For SiGeO4 (Cmmm), I searched for the biaxial strain in the (100) plane that gives a strain normal to the plane of 0.362 % within 0.070 %, using calculations with PBEsol in VASP. The settings available to me were -2, -1, +1 and +2 %, and no others.

My first run, at +2 %, gave −0.692 %.

Because a crystal that is stretched in a plane usually gets thinner across it, and my value was too low, I tried +1 % next and obtained −0.355 %.

I drew a straight line through my last two results, which crosses the target near −1.1 %. The nearest setting available was −1 %, giving 0.373 %.

The result is within the tolerance, which ended the search after three runs.